The question is which of 11 crystals that contain molybdenum has a band gap of 0.836 eV, within 0.030 eV. I calculate the band gap with optB88-vdW in CP2K, one candidate at a time. Before these calculations, r2SCAN+D3(BJ) serves to relax the crystal structures.

I start from the known mean atomic mass of the candidates, listed here.

```
candidate          mean atomic mass (u)
NbWMo2Se8 (Pmm2)                  91.70
ReMo3Se3S5 (P3m1)                 72.61
WMo3Se4S4 (P3m1)                  76.32
Nb2WMoS8 (Pmm2)                   60.17
W3MoTe2Se6 (Pmm2)                114.71
W3MoTe4Se4 (Cm)                  122.81
Mo2Se3S (Pmn2_1)                  76.81
TiMoS4 (R3m)                      45.34
VMoS4 (C2/m)                      45.86
W2Mo2Se3S5 (Cm)                   79.73
WMoTeSe2S (Pm)                    99.57
```

I let earlier results for crystals that contain molybdenum guide the choice. In those, the band gap is mostly larger where the mean atomic mass is higher. VMoS4 goes first, at 0.000 eV. The result falls short, so a crystal with a higher mean atomic mass comes next. For WMoTeSe2S (99.57 u) I get 0.733 eV. The linear estimate from the last two results points to a mean atomic mass of about 107.12 u. W3MoTe2Se6 is nearest among those left, with 114.71 u, and comes out at 0.831 eV. This meets the target 0.836 eV within the tolerance, and the search ends with this crystal.